Exercise: at which pressure does the volume per atom of ZrTi2TaSi4 (Pmmm) reach 15.31 Å³, within 0.04 Å³? We answer this with calculations using PET-OMat-S in UPET 0.3.1. Only the following settings can be computed: 0, 2, 4, 6 and 8 GPa.

First, a run at 4 GPa. This gives 15.42 Å³. The value so far is too high. We know that pressure lowers the volume per atom. So the next setting is 6 GPa, on the side this points to. It gives 15.29 Å³.

That is within the tolerance, and no further run is needed. Between the runs, interpolation puts the exact value of 15.31 Å³ at about 5.69 GPa.